## Using biaxial strain in the (0001) plane to steer SiO2 (P6_3/mmc) toward a chosen mean nearest-neighbour distance

This search concerns SiO2 (P6_3/mmc): which biaxial strain in the (0001) plane gives a mean nearest-neighbour distance of 1.608 Å, within 0.001 Å? Each run is a CHGNet 0.3.0 calculation in the chgnet package. Only the settings -1, 0, +1 and +2 % are available, so the search is limited to these values.

First setting: 0 %. Result: 1.615 Å.

The value so far is too high. Since stretching a crystal usually moves its atoms apart, we move to −1 %, which gives 1.608 Å.

This is within the tolerance, so the search ends here.